Our task is to find the share of Ge replaced by Si at which Ge3N4 (I-43d) has a transverse speed of sound of 4.73 km/s, within 0.10 km/s. We shall do this by running PBEsol calculations in the unnamed plane-wave code. Each calculation has to use one of the settings listed here: 0, 16.7, 50, 83.3 and 100 %.

Starting at 16.7 %, we obtain 4.43 km/s. Too low, then. One run alone does not show the direction, so we also run at 83.3 %, which gives 5.92 km/s. Since the target falls between the values at 16.7 % and 83.3 %, the next run is at 50 %, in between. This gives 5.07 km/s. The search stops here without a setting that works. For 16.7 % and 50 %, which sit side by side among the available settings, the results lie either side of 4.73 km/s but both fall outside the tolerance. The better of the two is 16.7 %, at 4.43 km/s. A straight line between them crosses the target at about 32 %.

To sum up, the following table gathers the runs described so far, listed in the order in which they were done.

```
share replaced (%)  transverse speed of sound (km/s)
16.7                                            4.43
83.3                                            5.92
50                                              5.07
```